**Setting the band gap of CaH2 (fluorite) through the thickness of a film with (110) faces**

Take CaH2 (fluorite). We change its thickness of a film with (110) faces until the band gap is 1.9 eV, within 0.1 eV. The calculations are r2SCAN, done in VASP 6.6.1. The atoms were not relaxed in these runs. That step had been done before, with PBEsol. Nothing between the listed points is computed. The available settings are 5.7, 11.4, 17.1 and 22.8 Å.

At 17.1 Å, the first run gives 0.9 eV. Too low. With only one point, the direction is unclear. A second run at 22.8 Å gives 0.7 eV. That made things worse. So we try 5.7 Å instead, going the other way. It gives 1.9 eV. This meets the target 1.9 eV within the tolerance. No more runs are needed.